**Screening crystals of space group Cmmm for a target maximum zone-centre phonon frequency without LO shift**

In this example we search 10 crystals of space group Cmmm for one with a maximum zone-centre phonon frequency without LO shift of 228 cm⁻¹, within 20 cm⁻¹. Each candidate's maximum zone-centre phonon frequency without LO shift is calculated in turn with PBEsol in SIESTA.

Here is the volume per atom of each candidate, as found in earlier calculations.

\begin{tabular}{lr}
\hline
candidate & volume per atom (Å³) \\
\hline
GeSnO4 & 11.0 \\
SiGeO4 & 8.7 \\
TaNb & 17.6 \\
TiV & 14.7 \\
TiNb & 17.0 \\
AgMo & 15.9 \\
LuWO4 & 12.5 \\
TiTa & 17.1 \\
TaCr & 14.5 \\
BaCaAl8 & 21.9 \\
\hline
\end{tabular}

A helpful pattern from earlier results on crystals of space group Cmmm is that a larger volume per atom usually comes with a lower maximum zone-centre phonon frequency without LO shift. We follow it when choosing.

We start with SiGeO4, whose maximum zone-centre phonon frequency without LO shift comes out as 870 cm⁻¹.

The result is above the target, so the next candidate should have a larger volume per atom. We choose TiTa, with 17.1 Å³, and get 175 cm⁻¹.

A straight line through the last two results puts the target at a volume per atom of about 16.5 Å³. Of the crystals left, TiNb comes nearest, with 17.0 Å³, and it gives 176 cm⁻¹.

Too low. Following the rule of thumb, we move to a smaller volume per atom and try AgMo (15.9 Å³), which gives 220 cm⁻¹.

This is close enough, so this crystal is our answer after four runs.